We search 9 films that contain oxygen for one with an ionisation energy of 6.86 eV (to within 0.10 eV), calculating candidates one by one with PBEsol in GPAW. For each candidate, the band gap is already known from earlier calculations:

| candidate | crystal structure | film | band gap (eV) |
|---|---|---|---|
| NaCo2AgO4(010) | C2/m | 5.7 Å | 0.2 |
| TiO2(001) | rutile | 4.4 Å | 1.4 |
| MgTiBi2O6(11-20) | R-3 | 8.5 Å | 1.6 |
| Ca4SbPO(100) | I4mm | 4.5 Å | 1.0 |
| LaTaSi2O8(100) | I-4m2 | 3.4 Å | 1.8 |
| ScNbO4(100) | Pmn2_1 | 10.2 Å | 2.5 |
| Ag2SO4(010) | Fddd | 8.5 Å | 1.3 |
| SiO2(0001) | P3_121 | 7.3 Å | 3.6 |
| Al4SiO8(001) | C2/m | 22.1 Å | 2.6 |

Among films that contain oxygen, a larger band gap has mostly gone with a higher ionisation energy in earlier results. We use this to pick candidates.

The first candidate is NaCo2AgO4(010), with an ionisation energy of 3.73 eV. The value is too low, and MgTiBi2O6(11-20), having a larger band gap of 1.6 eV, is therefore examined. It gives 5.63 eV. Fitting a straight line to the last two results gives a band gap near 2.5 eV. Running ScNbO4(100), at 2.5 eV, yields 6.92 eV. With this result the crystal meets the target of 6.86 eV, and we stop after three runs.